Selecting from crystals of two elements by degree of spin polarisation near the Fermi level

Calculations with rSCAN in VASP were run on 12 crystals of two elements, one at a time, to find one whose degree of spin polarisation near the Fermi level reached 72.8 % within 4.0 %. The calculations started from structures already relaxed with r2SCAN.

Known beforehand, the mean atomic mass of each candidate is listed below.

| candidate | structure | mean atomic mass (u) |
|---|---|---|
| MnSb | NiAs type | 88.3 |
| Mn2C | I4/mcm | 40.6 |
| Fe2Ni | CdI2 type | 56.8 |
| Ni7Sb | Fm-3m | 66.6 |
| MnBi | NiAs type | 132.0 |
| CoRu | NiAs type | 80.0 |
| CoNi | NiAs type | 58.8 |
| VCu8 | I4/mmm | 62.1 |
| VAg8 | I4/mmm | 101.5 |
| CoCu | NiAs type | 61.2 |
| CrO2 | P4_2/mnm | 28.0 |
| VO2 | P4_2/mnm | 27.6 |

Previous results for crystals of two elements had shown that the degree of spin polarisation near the Fermi level was mostly lower where the mean atomic mass was higher. This was used to pick candidates.

The search began with VO2. Result: 100.0 %. Result too high. Moved to a higher mean atomic mass with Fe2Ni (56.8 u): 71.0 %. The search ended with Fe2Ni, whose result of 71.0 % met the target. Total: two runs.